We look among 9 crystals of three elements for one whose elastic constant C44 equals 132 GPa to within 5 GPa. Each candidate in turn receives a PBEsol calculation in VASP. The table below lists the volume per atom for every candidate, taken from earlier calculations.

```
candidate                  volume per atom (Å³)
FePdPt2 (P4/mmm)                          14.21
AuPd2Sn (P4/mmm)                          16.45
Hf3TiN4 (P4/mmm)                          10.91
Zr2Hf3N5 (I4/mmm)                         11.51
TaNiSi4 (R-3m)                            14.64
MgTaO3 (cubic perovskite)                 12.49
ScAgO2 (R-3m)                             13.58
Mg3CuO4 (Pm-3m)                            9.25
Ti2GaC (R-3m)                             13.33
```

The choice of the next candidate follows a trend seen in earlier results for crystals of three elements: a larger volume per atom mostly comes with a lower elastic constant C44. We take MgTaO3 first and obtain an elastic constant C44 of 13 GPa. We are below the target and move to Hf3TiN4, whose volume per atom of 10.91 Å³ is smaller. This gives 132 GPa. With this crystal the search reaches its goal. It takes two runs in all.